**Matching a wanted minimum direct gap within crystals of three elements**

The task is to find which of 10 crystals of three elements reaches a minimum direct gap of 3.676 eV ±0.300 eV. Candidates are run one by one with GLLB-SC in GPAW 26.7.0. The crystal structures used here were relaxed with r2SCAN first. The mean atomic mass is already known for each candidate:

```
candidate              mean atomic mass (u)
Mg5HgS6 (P3m1)                        42.87
InAgSe2 (I-42d)                       95.16
ZrSnSe4 (I-4)                         87.64
HfSiO4 (I4_1/amd)                     45.10
TiRuTe (half-Heusler)                 92.18
HfTi3O8 (Cmmm)                        37.51
NaBF4 (Cmcm)                          18.30
In2CdS4 (I-4)                         67.18
Ba2CdN2 (I4/mmm)                      83.02
Pb2TeS (Cm)                          143.51
```

Among crystals of three elements, those with a higher mean atomic mass have mostly had a smaller minimum direct gap in earlier results. That guides which candidate to try.

The first candidate is Ba2CdN2, with a minimum direct gap of 1.634 eV. As the value fell short of the target, In2CdS4, whose mean atomic mass is lower at 67.18 u, was calculated next and gave 2.971 eV. By a linear estimate the target needs a mean atomic mass of about 58.83 u. I ran HfSiO4 (45.10 u), the nearest remaining, and got 9.030 eV. Short answer: no hit. If the results so far and the search rule hold, the wanted crystal should have its mean atomic mass between 45.10 u and 67.18 u, and the untried candidates all lie outside that range. Closest result: In2CdS4 with 2.971 eV.